The search concerns Cs2LiYCl6 (Fm-3m) and asks which biaxial strain in the (110) plane brings its density to 3.19 g/cm³, within 0.01 g/cm³. The answer is obtained from PBE calculations in VASP 6.6.1. Calculations are available only at -1, -0.5, 0, +0.5 and +1 %.

Starting at -1 %, the calculation gives 3.23 g/cm³. Because stretching a crystal usually lowers its density, a value that is too high points to 0 % as the next setting. This run gives 3.19 g/cm³. This lies within the tolerance, and no further runs are required.